### Searching among crystals that contain nitrogen for a prescribed band gap

Which of 12 crystals that contain nitrogen has a band gap of 1.66 eV, within 0.10 eV? Calculations with GLLB-SC in GPAW 26.7.0 answer this, one candidate at a time. All structures had first been relaxed with PBE, and the present calculations were carried out on these relaxed structures. Each candidate's mean atomic mass is known beforehand, as the following table shows.

```
candidate          mean atomic mass (u)
MgZnSiGeN4 (P1)                      31
Ca3In2N4 (C2/c)                      45
ScAl2Ga3N6 (P31m)                    33
Si2PbN4 (Pm)                         46
YAl4BN6 (P3m1)                       24
AlIn3N4 (Pm)                         53
AlGa2N3 (I-4m2)                      35
YInN2 (P4/nmm)                       58
Hf2GeSn3N8 (Pm)                      64
ZrSi2N4 (Cc)                         29
Ga3InN4 (Pm)                         48
SiGe4SnN8 (P1)                       39
```

Earlier results for crystals that contain nitrogen show that those with a higher mean atomic mass mostly have a smaller band gap. This guides the choice among the candidates. A first calculation, for ZrSi2N4, gives 3.69 eV. To bring the result down, a crystal with a higher mean atomic mass is chosen, namely Ga3InN4 at 48 u, and it yields 1.72 eV. The value lies within the tolerance, so this is the crystal the search was meant to find.